To find out at which pressure the minimum direct gap of Mg3Zn2O5 (R-3m) equals 2.29 eV to within 0.01 eV, a series of PBE calculations was run in VASP. Only the settings 0, 2, 4 and 8 GPa were available for the runs.

A first run was made at 0 GPa and gave 2.23 eV. A value below the target was obtained in the first run, which used a setting at one end of the range. The search is therefore continued on the one remaining side, with 2 GPa. The result is 2.29 eV. Since this result lies within the tolerance, the search was complete after two runs.